In this example we search among 9 crystals of space group I-4m2 that contain arsenic. The goal is an elastic constant C44 of 51.6 GPa, within 0.5 GPa. We run PET-MAD-S 1.6 calculations in UPET 0.3.1, one candidate after another. Earlier calculations give the formation energy of each candidate. The table below lists these values.

\begin{tabular}{lr}
\hline
candidate & formation energy (eV/atom) \\
\hline
AlIn2As2N & -0.24 \\
GaIn2As2P & -0.39 \\
AlIn2As2P & -0.45 \\
AlGa4As5 & -0.48 \\
Al5Sb3As2 & -0.37 \\
In5As4P & -0.38 \\
Ga5As4P & -0.45 \\
Ga5AsN4 & -0.45 \\
Al5As4P & -0.64 \\
\hline
\end{tabular}

For crystals of space group I-4m2 that contain arsenic, a higher formation energy mostly goes with a lower elastic constant C44. Earlier results show this. It helps us pick the next candidate.

The search starts at AlIn2As2P. There the elastic constant C44 is 41.9 GPa.

This falls short of the target. Next we look for a lower formation energy. We take AlGa4As5, whose formation energy is -0.48 eV/atom. It yields 51.7 GPa.

Here we have found the crystal we were looking for. No more candidates need checking.